The task is to identify, among 12 crystals that contain selenium, a crystal whose mean nearest-neighbour distance equals 2.79 Å within 0.02 Å. Calculations are performed with PBEsol in the unnamed plane-wave code for one candidate at a time. The candidates are listed below together with their mean atomic mass, which is known beforehand.

<table>
<tr><th>candidate</th><th>mean atomic mass (u)</th></tr>
<tr><td>RhSe2 (rutile)</td><td>86.95</td></tr>
<tr><td>CaSn3Se2S2 (P4/mmm)</td><td>77.28</td></tr>
<tr><td>HgSe (I4/mmm)</td><td>139.78</td></tr>
<tr><td>Ge3Se2S (C2/m)</td><td>67.98</td></tr>
<tr><td>MgGa2Se4 (I-4)</td><td>68.52</td></tr>
<tr><td>TaNbTe5Se3 (P1)</td><td>114.88</td></tr>
<tr><td>InCuSeS (Pm)</td><td>72.35</td></tr>
<tr><td>Mg2PbTe2Se (Cm)</td><td>98.33</td></tr>
<tr><td>Zn3SeS2 (P-3m1)</td><td>56.54</td></tr>
<tr><td>GeSb2Te2Se2 (R-3m)</td><td>104.18</td></tr>
<tr><td>Na2Au2TeSe (P4mm)</td><td>107.75</td></tr>
<tr><td>Ga2CuAgTeSe3 (P1)</td><td>84.42</td></tr>
</table>

Since earlier results for crystals that contain selenium show a larger mean nearest-neighbour distance mostly accompanying a higher mean atomic mass, this relation serves as a guide in the search.

The search starts with RhSe2, whose mean nearest-neighbour distance is calculated to be 2.43 Å. Since the result lies below the target, we turn to a crystal with a higher mean atomic mass, namely HgSe at 139.78 u. It gives 2.80 Å. With 2.80 Å, HgSe satisfies the target of 2.79 Å, and the search ends after two runs.